# Matching a desired Young's modulus within a set of crystals that contain bismuth

The task is to pick, from 12 crystals that contain bismuth, a crystal with a Young's modulus of 62.6 GPa within 5.0 GPa. We calculate the Young's modulus with MACE-MPA-0+D3(BJ) in MACE 0.3.16, one candidate at a time. For each candidate the volume per atom is already known from earlier calculations. These values are collected below.

```
candidate             structure  volume per atom (Å³)
LuBiS2O                  P4/nmm                 20.58
La4Pt4BiSb3               P-43m                 25.89
Bi2Sb6Te6Se5S                Pm                 29.24
KBiS2                      R-3m                 26.63
Bi4AsTe4Cl                 C2/m                 31.66
CuSiBiS                     R3m                 22.48
TiPbBi2O6                    R3                 15.13
GaBiO3         cubic perovskite                 11.66
BiSbTe3                    P2/m                 32.81
LaSc2BiO6                    R3                 13.72
BiSb6AsSe12                  Pm                 26.00
InBi3S6                     R3m                 24.92
```

For crystals that contain bismuth, a larger volume per atom mostly goes with a lower Young's modulus, as earlier results show. We use this to choose among the candidates.

The first candidate is CuSiBiS, and its Young's modulus comes out as 56.3 GPa. That falls short, so a crystal with a smaller volume per atom is next. For LuBiS2O, with a volume per atom of 20.58 Å³, we find 62.1 GPa. That settles the search: this crystal is the one that was looked for.